Which thickness of a film with (110) faces gives CdTe (zinc blende) an electron affinity of 3.957 eV, within 0.020 eV? We address this with PBE calculations in VASP 6.6.1. Calculations are available only at 7, 9.3, 11.7 and 14 Å.

At 7 Å, the first calculation yields 3.835 eV.

The first run used a setting at one end of the range and gave a value that is too low. Only settings on one side remain. The next run therefore uses 9.3 Å, which gives 3.945 eV. This is within the tolerance, so no further run is needed.